Screening crystals of two elements for density

Problem: find one of 12 crystals of two elements with a density of 18.53 g/cm³, allowing 0.40 g/cm³. Calculations use EAM in LAMMPS 22 Jul 2025, one candidate at a time. The candidates and their known mean atomic masses:

| candidate | mean atomic mass (u) |
|---|---|
| FeNi3 (C2/m) | 57.98 |
| TaMo2 (Fmmm) | 124.28 |
| AlCu (CsCl type) | 45.26 |
| Al7Co (Cmmm) | 30.98 |
| Al5Co2 (P6_3/mmc) | 36.11 |
| Ni3Pd (P-6m2) | 70.62 |
| MgAl2 (Cmcm) | 26.09 |
| ZrAl2 (P6_3/mmc) | 48.40 |
| MgTi (P4/mmm) | 36.09 |
| CuPt2 (CdI2 type) | 151.24 |
| Co3Pt (Cu3Au type) | 92.97 |
| Ti3Al (Cu3Au type) | 42.65 |

For crystals of two elements, earlier results indicate that the density is mostly higher where the mean atomic mass is higher. The choice of candidates follows this trend. For Al5Co2, the first candidate, the calculation gives 4.46 g/cm³. The result is below target, so a higher mean atomic mass is called for. CuPt2 has 151.24 u and comes out at 18.35 g/cm³. Since this agrees with the target 18.53 g/cm³, the crystal sought has been found.